**Finding the pressure that gives HgSe (zinc blende) a target Young's modulus**

The Young's modulus of HgSe (zinc blende) depends on the pressure. Which pressure gives 38.4 GPa, within 0.7 GPa? PBEsol calculations in VASP 6.6.1 are used to find out. Runs are available only at 0, 2, 4, 6 and 8 GPa.

The first run is at 0 GPa. It gives 39.7 GPa. The first run used the setting at the end of the range, and its value was too high. Only settings on one side remain. The next run uses 2 GPa and gives 36.2 GPa. No setting meets the target. The target of 38.4 GPa lies between the results for 0 GPa and 2 GPa, but neither is within the tolerance. The closest is 0 GPa, with 39.7 GPa. A straight line between the two results reaches 38.4 GPa at about 0.7 GPa.